The task is to find the pressure for which the elastic constant C13 of ZrB2 (P6/mmm) equals 148.73 GPa, allowing 1.00 GPa. Runs are done with PET-OMAD-S in UPET 0.3.1. The available settings are 0, 2.5, 5, 7.5 and 10 GPa. No runs are possible between or beyond them.

Began at 0 GPa and got 129.33 GPa. A value below the target at the end of the range leaves only one direction open. The run with 5 GPa comes next and gives 140.94 GPa. From a linear estimate the target lies at about 8.4 GPa. The run at 7.5 GPa, as near as is available, gives 148.62 GPa. This is close enough to 148.73 GPa, so the search ends here, after three runs.